Calculations at the Buckingham level in LAMMPS were used to locate the pressure at which TiO2 (P4_2/mnm) attains a lattice parameter c of 2.97 Å, to within 0.01 Å. Runs can be carried out only at 0, 3, 6 and 12 GPa, with no intermediate settings.

We began at 0 GPa, which yields 3.01 Å. It is known that pressure usually shortens the lattice parameters. As the value reached so far is too high, the search moves to the side this points to, where 3 GPa gives 3.00 Å. From a straight line through the last two points, the target should lie at roughly 12.0 GPa. The run at 12 GPa, the nearest setting available, yields 2.97 Å. With this result inside the tolerance, the search stops, having taken three runs in total.